**A search over the pressure for a desired minimum optical phonon frequency in P3N5 (Imm2)**

For P3N5 (Imm2), the pressure is to be found at which the minimum optical phonon frequency equals 285 cm⁻¹ within 2 cm⁻¹. To this end, a series of calculations is performed in VASP with r2SCAN. Runs were possible at 0, 4, 8 and 16 GPa only, and the discussion below is confined to these settings.

The search begins at 0 GPa, where the result is 253 cm⁻¹.
With the initial run placed at the end of the range and its result lying below the target, every remaining candidate setting lies on a single side. Of these, 8 GPa is taken next, and it gives 276 cm⁻¹.
Proceeding in the same direction, as the last step was insufficient, the next run at 16 GPa yields 285 cm⁻¹.
With this result, the target of 285 cm⁻¹ is met within the tolerance, and the search concludes after three runs.